Strain along [0001] under uniaxial stress needed for a chosen transverse strain in SiGe3 (P-6m2)

The transverse strain of SiGe3 (P-6m2) should come to -0.265 %, give or take 0.030 %. We vary the strain along [0001] under uniaxial stress and compute the transverse strain with LDA in CP2K 2026.2. The search is limited to -2, -1, +1 and +2 %. Runs at other settings are not possible.

At -1 %, the first run gives 0.142 %.

So far the result is too high. We know that a crystal that is stretched in one direction usually shrinks across it. This points to +2 %, which gives -0.248 %. That matches -0.265 % within the tolerance, and the search is done.